Finding a crystal with the right effective hole mass among crystals that contain selenium

Our goal is to find, among 9 crystals that contain selenium, a crystal with an effective hole mass of 0.645 mₑ, to within 0.030 mₑ. The effective hole mass is calculated with r2SCAN in the unnamed code, one candidate at a time. We took the structures as relaxed with PBE and did not relax them again.

Earlier calculations give us the minimum direct gap of every candidate, as listed here:

```
candidate          minimum direct gap (eV)
Cd2HgTe2Se (Imm2)                     0.36
KSbSe2 (P2/c)                         1.51
SnPb6Se7 (I4/mmm)                     0.39
BaZnSeO (Pm)                          1.35
GeSn2Te2Se (P3m1)                     0.50
BaMgSeO (Pm)                          2.42
CdPbSeS (R3m)                         1.65
Cd5Se2S3 (Cm)                         1.19
BaCdSeO (Pm)                          0.73
```

Earlier results give a useful rule for crystals that contain selenium: where the minimum direct gap is larger, the effective hole mass is mostly larger as well. We let this guide the choice.

Starting with GeSn2Te2Se, the effective hole mass is 0.109 mₑ. This is below the target. The next crystal is BaZnSeO, whose minimum direct gap of 1.35 eV is larger. It gives 0.660 mₑ. That settles it: this is the crystal we were looking for, found after two runs.